## Matching a target volume per atom within a set of crystals that contain nitrogen

We have 10 crystals that contain nitrogen. We want one whose volume per atom is 13.09 Å³, give or take 0.09 Å³. The volume per atom comes from PET-OMAD-S+D3(BJ) calculations in UPET 0.3.1, one crystal after another. The table below gives the mean atomic mass of all candidates. These values are known beforehand.

```
candidate,structure,mean atomic mass (u)
InAlN2,R-3m,42.45
AlB5N6,P-6m2,13.76
Al2InN3,Cm,35.13
YInN2,R-3m,57.94
Zr2SiN4,I-42d,38.08
Sc2AlN3,Immm,26.49
YSc2Al2N5,Cm,30.28
YGa5N6,P3m1,43.46
ScAlN2,R-3m,24.99
YSc2AlN4,Cm,32.73
```

We use a trend from earlier results. In crystals that contain nitrogen, the volume per atom is mostly larger when the mean atomic mass is higher.

1. We calculate YGa5N6 first. It gives 12.14 Å³.
2. Too low. We move to a higher mean atomic mass and pick YInN2, whose mean atomic mass is 57.94 u. This gives 13.04 Å³.

This is the crystal we wanted. It took two runs.